# Setting the minimum direct gap of MgPb2TeO6 (Fm-3m) by adjusting the biaxial strain in the (001) plane

At what biaxial strain in the (001) plane does MgPb2TeO6 (Fm-3m) reach a minimum direct gap of 2.286 eV, to within 0.005 eV? Calculations with PBE in GPAW answer this. The runs are restricted to -0.5, 0, +0.5 and +1 %. No other settings can be used.

Starting at 0 %, the result is 2.270 eV. That is too low, and a single run does not show which way to go, so a second run is made at +1 %. It gives 2.181 eV.

The direction was wrong. A run on the other side, at -0.5 %, gives 2.283 eV. That is close enough to the target of 2.286 eV, and the search stops after three runs.